## Finding the strain along [111] under uniaxial stress that gives GeSn (zinc blende) a target uniaxial stress

This search asks at which strain along [111] under uniaxial stress the uniaxial stress of GeSn (zinc blende) reaches -0.815 GPa, within 0.080 GPa. PBE calculations in VASP 6.6.1 answer it. Runs exist only at the following settings: -1, -0.5, +0.5 and +1 %.

A first run at +0.5 % returns 0.388 GPa. The value so far is too high. Since more stretching needs more tensile stress, the search moves to -1 %, which gives -0.782 GPa. This value falls within the tolerance of the target, so the search ends here after two runs.